We ask at which pressure the density of ZnTe (wurtzite) reaches 5.75 g/cm³, within 0.03 g/cm³, and answer with PBEsol calculations in VASP. Runs are available at 0, 1.5, 3 and 6 GPa and at no other setting.

Our first run uses 3 GPa and returns 6.04 g/cm³. The value so far is too high. Since pressure raises the density, the search moves to 1.5 GPa, which gives 5.89 g/cm³. Drawing a straight line through the last two results places the target near 0.1 GPa. We take 0 GPa, the nearest setting we can use, and obtain 5.73 g/cm³. This falls inside the tolerance, and no further run is needed.

All runs described so far appear below, listed in the order of execution.

\begin{tabular}{lr}
\hline
pressure (GPa) & density (g/cm³) \\
\hline
3 & 6.04 \\
1.5 & 5.89 \\
0 & 5.73 \\
\hline
\end{tabular}